### Adjustment of share of S replaced by Se to reach the required lattice parameter b of Hf2PS2Cl (single layer)

For Hf2PS2Cl (single layer), the share of S replaced by Se was sought at which the lattice parameter b equalled 6.3224 Å to within 0.0040 Å. All runs used PBEsol in GPAW. The calculations could be set up at 0, 25, 50, 75 and 100 % and at no other settings.

At 50 %, the initial run yielded 6.3473 Å.
The result exceeded the target, and a single run did not show which way to go. A second run at 100 % gave 6.3899 Å.
The last two runs, joined by a straight line, indicated about 21 %. At 25 %, the closest available, the result was 6.3252 Å.
The tolerance was met, and the search ended here.